We screen 15 films that contain gold for a surface energy of 1.037 J/m², with a tolerance of 0.030 J/m². Each calculation uses EAM in LAMMPS and treats a single candidate.

Known values of the mean nearest-neighbour distance, from earlier calculations, are listed for each candidate in the table.

| candidate | crystal structure | film | mean nearest-neighbour distance (Å) |
|---|---|---|---|
| AgAu6(001) | C2/m | 19.1 Å | 2.8039 |
| Ni3Au2(10-11) | R-3m | 7.0 Å | 2.5074 |
| Co3Au(111) | Cu3Au type | 4.2 Å | 2.5156 |
| AgAu3(010) | C2/m | 4.3 Å | 2.6722 |
| AgAu2Pt3(010) | Amm2 | 8.3 Å | 2.6569 |
| AgAu(010) | Pmmn | 10.1 Å | 2.7952 |
| CuAu(010) | C2/m | 5.5 Å | 2.5830 |
| Au2Pd(001) | I4/mmm | 12.1 Å | 2.7794 |
| Ni2Au(100) | C2/m | 13.1 Å | 2.5390 |
| AgAu4(10-11) | R-3m | 5.0 Å | 2.7062 |
| CuAu2Pt3(100) | C2/m | 4.3 Å | 2.5886 |
| Ag3Au(0001) | P6_3/mmc | 11.8 Å | 2.8275 |
| Ag6Au(11-20) | R-3 | 7.6 Å | 2.7875 |
| CuAu2(001) | C2/c | 9.1 Å | 2.6394 |
| Cu2Au(11-20) | CdI2 type | 5.4 Å | 2.5154 |

In earlier results for films that contain gold, a larger mean nearest-neighbour distance usually accompanies a lower surface energy. Candidates are chosen with this in mind. We compute Ni3Au2(10-11) first and obtain 1.349 J/m². The result is too high. We therefore pick a crystal with a larger mean nearest-neighbour distance: CuAu2(001), at 2.6394 Å. It gives 1.281 J/m². Since the value is above the target, we try AgAu4(10-11), with a larger mean nearest-neighbour distance of 2.7062 Å. This gives 1.043 J/m². AgAu4(10-11) gives 1.043 J/m². This satisfies the target of 1.037 J/m².